# Finding the biaxial strain in the (0001) plane that gives GaAlAs2 (P3m1) the wanted strain normal to the plane

Question: which biaxial strain in the (0001) plane brings the strain normal to the plane of GaAlAs2 (P3m1) to 0.38 %, within 0.07 %? We use PET-OMAD-S+D3(BJ) calculations in UPET to find out. You can run the calculation at -1.5, -0.75, +0.75 and +1.5 %, but at no other setting.

The first run is at -1.5 %. It gives 0.69 %. So far the result is too high. We use a known fact here: a crystal that is stretched in a plane usually gets thinner across it. This points to +0.75 %, which gives -0.32 %. A straight line through the last two runs reaches the target at about -0.81 %. The nearest available setting is -0.75 %. It gives 0.33 %. We are close enough to 0.38 % now, so we stop. In total we made three runs.

Here are all the runs, listed in the order in which they were done.

```
strain (%)  normal strain (%)
-1.5                     0.69
0.75                    -0.32
-0.75                    0.33
```